Question: which pressure gives Fe2Si (P6_3/mmc) a lattice parameter c of 4.801 Å, to within 0.003 Å? Runs with VASP 6.6.1 at the PBEsol level settle it. Runs are available only at 0, 1.5, 3 and 6 GPa.

At 3 GPa, the starting value is 4.775 Å.

With the value too low and given that pressure usually shortens the lattice parameters, the search continues at 0 GPa: 4.799 Å.

The target, 4.801 Å, is met within tolerance, and the search ends.